The aim was an in-plane stress of -7.716 GPa for Ni2PtIrSi4 (Pm), with a tolerance of 0.800 GPa, reached by varying the biaxial strain in the (100) plane. All runs were done in VASP at the PBEsol level. Runs were available for -2.4, -1.2, +1.2 and +2.4 %, and only for these.

Starting at +2.4 %, the calculation returned 7.189 GPa.

The result up to this point was too high, and more stretching needs more tensile stress. The search accordingly moved to -1.2 %, where the value was -3.975 GPa.

From the last two runs, a linear estimate placed the target near -2.4 %. Since -2.4 % was the closest available setting, it was used, giving -7.949 GPa.

Since this met the target within the tolerance, the search was complete after three runs.

The table below lists each run described above, in chronological order.

\begin{tabular}{lr}
\hline
strain (\%) & in-plane stress (GPa) \\
\hline
2.4 & 7.189 \\
-1.2 & -3.975 \\
-2.4 & -7.949 \\
\hline
\end{tabular}